Dependence of the volume per atom of SrTiO3 (cubic perovskite) on strain along [110] under uniaxial stress

The question is at which strain along [110] under uniaxial stress the volume per atom of SrTiO3 (cubic perovskite) reaches 12.43 Å³, within 0.02 Å³. Calculations with PBE in CP2K answer it. Calculations are available only at -2.4, -1.2, 0, +1.2 and +2.4 %, so the answer must be chosen from these settings.

The first run, at −1.2 %, gives 12.19 Å³. The value so far is too low. Since stretching a crystal usually gives it more volume, the next run uses +1.2 %, which gives 12.35 Å³. A straight line through the two latest results gives about +2.4 % for the target. The nearest available setting, +2.4 %, yields 12.43 Å³. The target of 12.43 Å³ is thereby reached within the tolerance, after three runs in total.

The table that follows gives each run in turn, from first to last.

\begin{tabular}{lr}
\hline
strain (\%) & volume per atom (Å³) \\
\hline
-1.2 & 12.19 \\
1.2 & 12.35 \\
2.4 & 12.43 \\
\hline
\end{tabular}